Among 15 crystals that contain indium, one is sought whose band gap lies within 0.09 eV of 1.85 eV. Each candidate is calculated in turn with revPBE in Quantum ESPRESSO 7.5. No relaxation was performed at this stage. The structures had already been relaxed with PBE.

Known mean atomic mass of the candidates:

| candidate | structure | mean atomic mass (u) |
|---|---|---|
| In6Sb2As3P | P3m1 | 99 |
| ScAlGaInO6 | R3 | 35 |
| GaIn5SbAs4P | Cm | 91 |
| Na2In2GeS6 | Cc | 49 |
| In4Ag3AuI4N4 | C2 | 96 |
| GaInN2 | P3m1 | 53 |
| Sc4In2BN7 | Imm2 | 37 |
| AlGa2InO6 | Cm | 38 |
| In2Ni3Cu3 | R-3m | 75 |
| In4Cu | I4/mmm | 105 |
| Ba2NbInO6 | Amm2 | 58 |
| AlGaIn2O6 | R3 | 42 |
| GaIn2Sb3 | Cc | 111 |
| Zn2In2O5 | P6_3/mmc | 49 |
| ScInN2 | R-3m | 47 |

Within crystals that contain indium, the mean atomic mass and the band gap have so far tended to move in opposite directions, those with a higher mean atomic mass mostly having a smaller band gap. This informs the selection.

The calculation of In4Cu, as first candidate, yields 0.00 eV. Below target. Next: Ba2NbInO6, lower mean atomic mass (58 u). Result: 1.86 eV. The result matches the target of 1.85 eV, so this crystal is the one looked for, found after two runs.